Finding the right pressure for a chosen elastic constant C11 in C (diamond)

The question here is which pressure brings the elastic constant C11 of C (diamond) to 1130 GPa, within 3 GPa. We answer it with PBEsol calculations in Quantum ESPRESSO 7.5. Only 0, 4, 8 and 12 GPa are available as settings for the runs.

To begin with, a run at 0 GPa gives 1070 GPa. The opening run sat at one end of the range of settings, and its value was too low. With only one direction left to explore, we move to 8 GPa, which produces 1110 GPa. A linear estimate from the last two runs points to about 12.0 GPa. The nearest setting we can use is 12 GPa, and it gives 1130 GPa. With this result inside the tolerance, the search is complete after three runs.